Let us ask at what strain along [010] under uniaxial stress the mean nearest-neighbour distance of NiPtGe2 (Pmc2_1) equals 2.428 Å, allowing a tolerance of 0.001 Å. The answer comes from calculations with PET-OMat-S, made in UPET 0.3.1. For this question the available settings are -2.4, -1.2, 0, +1.2 and +2.4 %, and the answer must be drawn from among them.

A first calculation at 0 % yields 2.425 Å. The value so far is too low. Since stretching a crystal usually moves its atoms apart, the next setting lies on the side that corrects this, and it is +2.4 %. It gives 2.430 Å.

By a linear estimate from the two latest runs the target lies at about +1.4 %, so the next run is made at +1.2 %, the nearest setting available. It gives 2.427 Å. This lies within the tolerance of the target, so the search ends after three runs.